I wanted to know at which pressure the change in volume per atom of CaCN2 (R-3m) would come to -7.9 %, within 0.4 %. This was worked out with PBEsol calculations in VASP 6.6.1. Because runs were possible at 2, 4, 6 and 8 GPa only, the search was restricted to this set of settings.

The search began at 4 GPa, with a result of -5.1 %. The value was above the target. Since one run could not show the direction, a second run was made at 2 GPa, which gave -2.7 %. From a straight line through the two most recent runs, the target lay at about 6.3 GPa. The next run was made at 6 GPa, the nearest available setting, and gave -7.2 %. The last step had not gone far enough, although the direction was correct. The next run, at 8 GPa, gave -9.1 %. The results for 6 GPa and 8 GPa, two neighbouring settings, bracketed -7.9 %, but neither was close enough. The search therefore ended without a match. 6 GPa was the closest, giving -7.2 %, and a straight line between the two points crossed the target near 6.7 GPa.